# Finding the wanted effective electron mass among crystals that contain titanium

Among 14 crystals that contain titanium, I look for one with an effective electron mass of 1.47 mₑ, within 0.07 mₑ, calculating one candidate at a time with LDA in CP2K. The table below lists the minimum direct gap of each candidate from earlier calculations.

| candidate | minimum direct gap (eV) |
|---|---|
| TiCdH2O4 (Pm) | 2.4 |
| ZrTiO4 (Pmmn) | 2.2 |
| Sc3Ti2N3O4 (I-4m2) | 0.3 |
| ZrTiSn2O6 (P4mm) | 1.6 |
| MgTiO3 (Cm) | 2.6 |
| Na2TiMoO6 (R3) | 1.8 |
| Ti2N2O (Cmc2_1) | 2.2 |
| TiO2 (I4_1/amd) | 2.4 |
| KLaTi2O6 (P4/mmm) | 2.0 |
| Ti2BrN2Cl (Pmm2) | 0.5 |
| TiPb3O6 (P4/mmm) | 0.8 |
| TiSiO4 (P-42_1m) | 1.5 |
| La2MgTiO6 (P2_1/c) | 3.4 |
| TiCoSb (half-Heusler) | 1.8 |

Among crystals that contain titanium, a larger minimum direct gap mostly goes with a larger effective electron mass, according to earlier results. That guides which candidate I try.

For MgTiO3, the first candidate, the effective electron mass comes out at 3.03 mₑ.

Since the result lies above the target, I pick TiPb3O6, whose minimum direct gap is smaller at 0.8 eV. It gives 0.23 mₑ.

From the last two results, a straight line gives about 1.6 eV for the minimum direct gap. I take ZrTiSn2O6 (1.6 eV), the nearest candidate left, and get 0.87 mₑ.

That is too low, so I take a crystal with a larger minimum direct gap next: ZrTiO4, whose minimum direct gap is 2.2 eV. It gives 0.84 mₑ.

ZrTiO4 breaks the rule of thumb and lands further from the target. The minimum direct gap is only part of it. Since the result lies below the target, I pick TiCdH2O4, whose minimum direct gap is larger at 2.4 eV. It gives 1.49 mₑ.

This lies within the tolerance, so the search ends with this crystal after five runs.